Finding the pressure at which CrMoO6 (P4/mmm) reaches a target lattice parameter c

At which pressure does the lattice parameter c of CrMoO6 (P4/mmm) reach 7.3175 Å, within 0.0040 Å? This section answers the question with r2SCAN calculations in VASP. Calculations are available only at 0, 2.5, 5 and 7.5 GPa.

A first calculation at 7.5 GPa yields 7.2932 Å. So far the value is too low. It is known that pressure usually shortens the lattice parameters. The next run accordingly used 5 GPa and obtained 7.3177 Å. This lies within the tolerance, and the search ends after two runs. By interpolation between the runs, the setting for exactly 7.3175 Å is about 5.02 GPa.